PBEsol calculations in GPAW 26.7.0 are used to find at which share of Cu replaced by Ag the lattice parameter a of CdCu2SnSe4 (I-42m) equals 8.2931 Å, within 0.0100 Å. The accessible settings are limited to 0, 25, 50, 75 and 100 %, and no intermediate values can be run.

Starting at 100 %, the result is 8.4496 Å. With the first run at the end of the available range and its result too high, all remaining candidates lie on one side. 75 % is tried next and gives 8.4197 Å. A run further on, at 25 %, follows because the last step went the right way but stopped short. It gives 8.2975 Å. The search is complete, since this value is within the tolerance.